In this protocol the density of 14 crystals that contain nitrogen is calculated one crystal after the other with SevenNet-0 in SevenNet until one of them reaches 4.5 g/cm³ within 0.3 g/cm³. Already available for every candidate is the mean atomic mass, listed in the following table.

```
candidate    structure  mean atomic mass (u)
Zr4Hf2C3N3        C2/m                 66.66
ScAlN2           Fd-3m                 24.99
ZrHf5N6          P-6m2                 88.98
NbN              P-62m                 53.46
GaInAsN     I2_12_12_1                 68.37
Zr4HfN5           Immm                 61.34
Al2InBN4            Pm                 29.45
ZrTiCN          P4/mmm                 41.28
Ga3P2N            P3m1                 47.52
Hf3CN2            C2/m                 95.92
Sc2Ga2InN5        Imm2                 41.42
Zr2HfTi3N6        P3m1                 49.05
GeSn5N8             Pm                 55.59
WMoN2               Cc                 76.95
```

Among crystals that contain nitrogen, a higher mean atomic mass has in earlier results mostly gone together with a higher density. The search uses this to decide which candidate to try.

For Hf3CN2, with which the search opens, the result is 13.3 g/cm³. Because the last result is too high, we move to ZrTiCN, whose mean atomic mass of 41.28 u is lower. The calculation yields 6.0 g/cm³. The straight line through the last two results hits the target near 30.05 u in mean atomic mass. Of the crystals left, Al2InBN4 is nearest, with 29.45 u. It comes out at 4.6 g/cm³. The crystal therefore matches the target within the tolerance and is the one the search was looking for.